### Among crystals of space group Cm, a crystal with the wanted minimum optical phonon frequency

The minimum optical phonon frequency of 12 crystals of space group Cm is calculated one by one with PET-OMat-S+D3(BJ) in UPET 0.3.1 until one comes within 1.00 cm⁻¹ of 70.38 cm⁻¹.

The table below gives the known mean atomic mass of each candidate.

| candidate | mean atomic mass (u) |
|---|---|
| Hf3SeS5 | 86.1 |
| Sn3SeS5 | 66.2 |
| CaMgBr2Cl2 | 49.2 |
| Sc2Bi2Te3Se3 | 112.8 |
| Mg4Te3S | 64.0 |
| Ga3Se2S | 66.5 |
| In6Te4Se3S2 | 100.0 |
| In3Se2S | 89.1 |
| Cd5SnSeS5 | 76.7 |
| BiSb3Te3S3 | 105.3 |
| In4B3P7 | 50.6 |
| AlGaIn3Sb5 | 105.0 |

Since earlier results for crystals of space group Cm show that those with a higher mean atomic mass mostly have a lower minimum optical phonon frequency, the mean atomic mass of each candidate offered a guide to where its minimum optical phonon frequency would lie.

Starting with Hf3SeS5, the calculation gives 51.56 cm⁻¹.

This is too low, so a crystal with a lower mean atomic mass is next: CaMgBr2Cl2, whose mean atomic mass is 49.2 u. It gives 70.33 cm⁻¹.

With this, the search has found the crystal it was looking for after two runs.